For Al4As3P (P-43m), the share of As replaced by Sb is varied until the maximum zone-centre vibration frequency comes to 398.1 cm⁻¹ within 2.0 cm⁻¹. Method: WC, program: SIESTA 5.4.2. No settings other than 0, 33.3, 66.7 and 100 % can be run.

The first run is made at 100 %. Result: 366.7 cm⁻¹.

The first run was made at an end of the available range and gave a value that was too low, so only settings on one side remain. 33.3 % was run next and gave 391.5 cm⁻¹.

The linear estimate is about 16 %. Nearest setting: 0 %. Result: 399.4 cm⁻¹.

The value is within the tolerance, and the search was stopped here, after three runs.